Finding the biaxial strain in the (010) plane that gives Sc7InN8 (C2/m) the wanted density

This search concerns Sc7InN8 (C2/m). We want the biaxial strain in the (010) plane at which its density is 4.85 g/cm³, within 0.01 g/cm³. All runs use PBE in the unnamed code. Only the settings -1, -0.5, 0, +0.5 and +1 % can be used for the runs.

We start at 0 %. The result is 4.81 g/cm³. The value so far is too low. Since stretching a crystal usually lowers its density, we move to -1 %. It gives 4.89 g/cm³. From the last two runs, a straight line points to about -0.50 %. We use -0.5 %, the nearest available setting. The result is 4.85 g/cm³. The result is within the tolerance. The search is done.